Aim: the biaxial strain in the plane normal to [001] that brings the volume per atom of FePt (P4/mmm) to 14.5 Å³, within 0.1 Å³. Method: PBE in the unnamed plane-wave code. My calculations are restricted to the settings -2.46, 0, +0.26, +1.63 and +3.12 %, so I cannot evaluate any value in between.

The first run, at 0 %, gives 14.0 Å³.
So far the value is too low. It is known that stretching a crystal usually gives it more volume. I therefore choose +0.26 % as the next setting and obtain 14.1 Å³.
Drawing a straight line through the last two runs puts the target at roughly +1.30 %. I take +1.63 %, the nearest available, and get 14.2 Å³.
The last change was correct in direction but insufficient. The run at +3.12 % gives 14.4 Å³.
This is close enough to 14.5 Å³, so no further run is needed.

The table below lists all runs described above, in the order in which I made them.

```
strain (%)  volume per atom (Å³)
0                           14.0
0.26                        14.1
1.63                        14.2
3.12                        14.4
```